I want to find the biaxial strain in the (001) plane at which NaSbS2 (C2/m) has a minimum direct gap of 0.766 eV, within 0.003 eV. For this, I run HSE06@PBE calculations in GPAW. The crystal structures were relaxed beforehand with r2SCAN. The protocol allows runs at -1.5, 0, +1.5 and +3 % and at no other settings.

I start at 0 %. The result is 0.772 eV.

The value is too high, but I do not yet know the direction. At -1.5 %, I obtain 0.757 eV. Between -1.5 % and 0 % there is no further setting to try, and the target of 0.766 eV falls between their results. Neither is within the tolerance. Closest: 0 %, giving 0.772 eV. Linear estimate for the target: about -0.6 %.